At which thickness of a film with (001) faces does the mean nearest-neighbour distance of SiO2 (rutile) come to 1.7317 Å, within 0.0030 Å? We answer this with SevenNet-l3i5+D3(BJ) calculations in SevenNet. Calculations are available only at 4, 6.7, 9.4 and 12.1 Å.

At 6.7 Å, the first calculation yields 1.7096 Å. With the value too low and only one point available, the direction is unclear. A second run at 12.1 Å gives 1.7327 Å. This result lies within the tolerance, which ends the search after two runs.